Tuning the strain normal to the plane of NaNO3 (R-3c) by biaxial strain in the (0001) plane

The question is which biaxial strain in the (0001) plane brings the strain normal to the plane of NaNO3 (R-3c) to 3.082 %, with a tolerance of 0.300 %. It is answered with PBE+D3 calculations in CP2K. Only the following settings can be computed: -2.4, -1.2, +1.2 and +2.4 %.

Starting at +1.2 %, the result is -1.422 %.

So far the result is too low. It is known that a crystal that is stretched in a plane usually gets thinner across it. This points to -2.4 % as the next setting, and it gives 3.154 %.

The value falls inside the tolerance, which ends the search.

From interpolation between the calculated points, 3.082 % corresponds to roughly -2.34 %.